# Searching crystals that contain indium for a target minimum direct gap

Which of 10 crystals that contain indium has a minimum direct gap of 1.65 eV, within 0.07 eV? We calculate the minimum direct gap for one candidate at a time, with HSEsol in VASP. We take the structures as relaxed with r2SCAN. The table gives the known mean atomic mass of each candidate.

```
candidate,structure,mean atomic mass (u)
ZnIn2SnO6,P-6m2,50.97
GaIn2N3,Imm2,56.90
Sc3InN4,P4/mmm,38.21
AlInP2,P-4m2,50.94
In3Ru,P4_2/mnm,111.38
ScAl2Ga2InN6,Cm,36.44
GaIn2Sb3,Imm2,110.77
GaIn2As3,Imm2,87.35
In2AsP,R3m,83.88
GaIn2P3,Imm2,65.38
```

Earlier results for crystals that contain indium show that those with a higher mean atomic mass mostly have a smaller minimum direct gap. We use this to guide the choice.

ScAl2Ga2InN6 goes first. It gives 3.31 eV.

This is too high. So we pick a crystal with a higher mean atomic mass: In2AsP, with 83.88 u. It gives 0.67 eV.

The linear estimate gives a mean atomic mass of about 66.27 u. Of the crystals left, GaIn2P3 lies nearest, at 65.38 u. We get 1.61 eV.

This is the crystal we are looking for, so the search ends.